### Finding a crystal with a chosen band gap among crystals that contain gallium

Using VASP 6.6.1 with LAK, we calculate the band gap of one candidate at a time until one of the 16 crystals that contain gallium comes within 0.2 eV of 2.5 eV. The structures used here had already been relaxed with another method, PBEsol. The table below lists the mean atomic mass of each candidate, which is already known.

```
candidate,mean atomic mass (u)
Ga2Ag2SeS3 (P1),66
CrGaF5 (Immm),31
Al3GaO6 (R-3),25
GaB2SbN2 (P3m1),40
AlGa2N3 (C2/c),35
AlGa3Bi4 (R3m),134
ScGaCu2O4 (P-3m1),38
GaIn3O6 (R3),51
GaIn3AsP3 (R3m),73
VGaC2 (R3m),36
Ga2BiP (I-42d),95
GaInS2 (Pmn2_1),62
GaAlN2 (Cm),31
GaInN2 (P3m1),53
AlGaAu (R-3m),98
GaAlSb2 (R-3m),85
```

Earlier results for crystals that contain gallium suggest a trend: a higher mean atomic mass usually comes with a smaller band gap. The choice of candidates follows this trend.

We start with GaAlN2. Its band gap is 3.9 eV.

The result is above the target, so the next candidate should have a higher mean atomic mass. We take GaInN2, whose mean atomic mass is 53 u, and get 1.0 eV.

Drawing a straight line through the two latest results, we expect the target at a mean atomic mass of about 42 u. We take GaB2SbN2, at 40 u, and obtain 0.0 eV.

Here the rule of thumb fails: GaB2SbN2 takes us further from the target. The mean atomic mass alone does not decide the result, but we continue. Since we are below the target, we move to a lower mean atomic mass. The candidate is AlGa2N3 (35 u), and it gives 2.5 eV.

So this crystal fits the target within the tolerance, and we stop here.